**Finding the biaxial strain in the (001) plane that gives Zr2HfTiO8 (C222) a chosen band gap**

Below, the biaxial strain in the (001) plane is varied for Zr2HfTiO8 (C222) until its band gap lies within 0.006 eV of 3.972 eV. The calculations were done in VASP with mBJ. Before these calculations, all structures had been relaxed with PBEsol. Results can be looked up for the settings -3, -2, -1 and 0 %, but not for any intermediate setting.

The search begins with a run at 0 %. The result is 4.011 eV.

The first run was made at an extreme setting, and the result was above the target. Only one side of the range is left to try. With −2 % the value is 3.960 eV.

The target lies between the results at −2 % and 0 %, so the next run is at −1 %, between the two. It gives 3.990 eV.

No setting reaches the target. The neighbouring settings −2 % and −1 % give results on either side of 3.972 eV, but neither is within the tolerance. The closer one is −2 %, with 3.960 eV. A straight line between the two results reaches 3.972 eV at about −1.6 %.